# Target volume per atom of K2SiPbTe4 (C2/m) and the corresponding biaxial strain in the (001) plane

For K2SiPbTe4 (C2/m), the biaxial strain in the (001) plane that brings the volume per atom to 33.95 Å³ within 0.07 Å³ was sought through calculations with PBE in the unnamed code. No settings other than -1.5, -0.75, 0, +0.75 and +1.5 % can be used in the calculations.

At 0 %, the first calculation yielded 34.29 Å³. Because stretching a crystal usually gives it more volume, a value that is too high indicates on which side the next setting should lie. Accordingly, -0.75 % was tried, with a result of 33.94 Å³.

As this falls within the tolerance, no further settings were examined. By interpolation between the runs, a value of exactly 33.95 Å³ would be reached at about -0.729 %.